For HfB2 (P6/mmm), a pressure of 17.5 GPa is wanted, within 2.0 GPa. The isotropic strain that gives it is found from PBE calculations in the unnamed code. Calculations can be carried out at -2.5, -2, -1.5, -1, +0.5, +1.5, +2 and +3 %, and at no other settings.

The starting point is −2.5 %. There, 22.0 GPa is found.

The present value is too high. The side to search is set by a known relation: compressing the lattice raises the pressure. Accordingly −1.5 % is used. It yields 12.4 GPa.

A straight line through the last two results points to about −2.03 %. The closest available setting, −2 %, gives 17.0 GPa.

This is within the tolerance, and the search ends.